Picking one of the crystals that contain nickel by its transverse speed of sound

Among 10 crystals that contain nickel, which one has a transverse speed of sound close to 3.13 km/s? We accept anything within 0.03 km/s. Each run is a PET-OMat-S calculation in UPET. Each candidate comes with a known mean atomic mass. The table shows these values.

| candidate | mean atomic mass (u) |
|---|---|
| NiCu2Ru (Cm) | 71.7 |
| HfNiGe (P6_3mc) | 103.3 |
| NbNi4Sn (F-43m) | 74.4 |
| NiRuSi2 (Pmn2_1) | 54.0 |
| Hf2NiPtSi4 (Pm) | 90.4 |
| NiPd2PtSi2 (P3m1) | 87.1 |
| NiPt3Si4 (Pm) | 94.5 |
| Al5In4Ni6 (R3) | 63.1 |
| Ni2PdPt (I4/mmm) | 104.7 |
| Mn2Ni5Pd (Pmmm) | 63.7 |

For crystals that contain nickel, a higher mean atomic mass mostly goes with a lower transverse speed of sound. That is what earlier results show. So it guides which candidate we pick. We calculate NiCu2Ru first and get 2.45 km/s. The value is below the target. Next comes a crystal with a lower mean atomic mass: NiRuSi2, at 54.0 u. Its result is 3.73 km/s. Draw a straight line through the last two results. It puts the target at a mean atomic mass of about 62.3 u. Of the crystals left, Al5In4Ni6 comes nearest, at 63.1 u. It gives 3.12 km/s. That is close enough to the target. This crystal is the one, and it took three runs to find.